Films that contain tin: looking for a given surface energy

The task is to find which of 11 films that contain tin has a surface energy of 0.291 J/m², within 0.040 J/m². We calculate the surface energy for one candidate at a time with PBEsol in Quantum ESPRESSO.

Here are the mean nearest-neighbour distances of the candidates, all from earlier calculations.

```
candidate,crystal structure,film,mean nearest-neighbour distance (Å)
GeSnO4(001),P2_1/c,7.4 Å,1.8840
CuAgAuSn(11-20),P3m1,6.3 Å,2.5659
CdSnO3(0001),R-3,10.0 Å,2.0846
Mn3Sn(0001),P6_3/mmc,8.5 Å,2.5179
LiAuSn2(10-10),P-3m1,11.3 Å,2.6668
SnS2(001),Fd-3m,10.3 Å,2.5218
ZnSnSb2(110),I-42d,8.9 Å,2.6679
Cu3Sn(0001),P6_3/mmc,6.4 Å,2.6163
ZnCo2Sn(110),P4/mmm,6.4 Å,2.4889
Sn3Se2S(10-10),P-3m1,3.6 Å,2.6461
GeSn4Te4Se(11-20),R3m,8.7 Å,2.8540
```

Among films that contain tin, a larger mean nearest-neighbour distance mostly goes with a lower surface energy, according to earlier results. That helps us decide which candidate to try.

1. First we calculate Mn3Sn(0001) and get 1.873 J/m².
2. Too high. We pick GeSn4Te4Se(11-20), whose mean nearest-neighbour distance is larger at 2.8540 Å, and obtain 0.318 J/m².

GeSn4Te4Se(11-20) meets the target with 0.318 J/m², after two runs.